Target band gap in crystals that contain selenium

We look for a band gap of 1.43 eV, within 0.05 eV, among 11 crystals that contain selenium. Each candidate gets its own revTPSS calculation in VASP. All structures come from an earlier relaxation with HSE06. Already known for all candidates is the mean atomic mass, listed here:

| candidate | structure | mean atomic mass (u) |
|---|---|---|
| Mg6Te5Se | C2/m | 71.9 |
| Cd2SeS | I-42d | 84.0 |
| GaCdSbSe | R3m | 95.7 |
| MgInAgSe3 | Cm | 80.7 |
| Ag2SiSe3 | Cmc2_1 | 80.1 |
| CuBSe2 | I-42d | 58.1 |
| InCdSbSe | R3m | 107.0 |
| InCoAgSe3 | Cm | 86.4 |
| AlCdSbSe | R3m | 85.0 |
| Cd4TeSeS2 | I-4 | 90.0 |
| ZnSe | R3m | 72.2 |

We rely on a trend seen in crystals that contain selenium. There, the band gap is mostly smaller when the mean atomic mass is higher. The trend applies only to crystals that contain selenium.

First comes MgInAgSe3. The calculated band gap is 0.41 eV. The value falls short. A lower mean atomic mass should help, so Mg6Te5Se (71.9 u) is next. It gives 0.75 eV. Too low. Next comes CuBSe2, whose mean atomic mass is lower at 58.1 u. Its result is 1.43 eV. This crystal meets the target. No further candidates are needed.